## Exercise: a search through crystals that contain cadmium for a chosen effective electron mass

Using PBE in VASP, we look for a crystal with an effective electron mass of 0.07 mₑ, within 0.01 mₑ, among 13 crystals that contain cadmium. The candidates are calculated one by one. Before these calculations, all structures were relaxed with PBEsol. The table below lists the band gap for each candidate, taken from earlier calculations.

```
candidate    structure  band gap (eV)
MgZnCdO3          P3m1          0.568
Zn2Cd3Se2S3        R3m          1.175
MgAl4CdO8        F-43m          3.656
MgCd4Te2Se3        R3m          0.409
Mg3Cd2O5          Immm          1.447
CdZnS2            P3m1          1.471
MnCdTeSe            Cm          0.504
Mg2ZnCdO4         P3m1          1.017
CdF2            P3_121          2.253
MgZnCdTe3       P6_3mc          1.049
ZnCd3Te2Se2         Pm          0.489
ZnCdSiO4          Imma          1.705
CdHClO          P6_3mc          2.592
```

Among crystals that contain cadmium, earlier results show the effective electron mass mostly rising with the band gap: a larger band gap usually means a larger effective electron mass. This guides the search.

1. First we calculate CdF2 and obtain 0.36 mₑ.
2. Since we are above the target, we move to a smaller band gap and try ZnCd3Te2Se2, with a band gap of 0.489 eV. This gives 0.07 mₑ.

We are within the tolerance now, so the search stops here with this crystal after two runs.